Candidates are calculated one after another until one has a transverse speed of sound of 2.5 km/s, within 0.1 km/s. The pool holds 11 crystals that contain oxygen. The method is SevenNet-0 in SevenNet.

For each candidate, the mean atomic mass is known in advance:

| candidate | structure | mean atomic mass (u) |
|---|---|---|
| GdGaO3 | C2/m | 55 |
| Ti4TeO3 | P-6m2 | 46 |
| AlHO2 | Pnma | 15 |
| W3MoO12 | P4/mmm | 52 |
| Li2NbVO6 | R-3 | 25 |
| Tl2O3 | R-3c | 91 |
| Sc2AlGa3In2O12 | R3 | 37 |
| YAlIn2O6 | R3 | 44 |
| Ba3Ti2SnO9 | P-3m1 | 51 |
| Zr2CO | R-3m | 53 |
| Sr3MgO4 | P4/mmm | 44 |

Among crystals that contain oxygen, a higher mean atomic mass mostly goes with a lower transverse speed of sound. This rule comes from earlier results. It is used to pick the next candidate.

The first candidate is Ba3Ti2SnO9. Its transverse speed of sound comes out as 3.9 km/s.

The target is lower. Hence GdGaO3 is tried, whose mean atomic mass is higher at 55 u. Its value is 2.5 km/s.

The crystal matches the target within the tolerance. No further candidates are needed.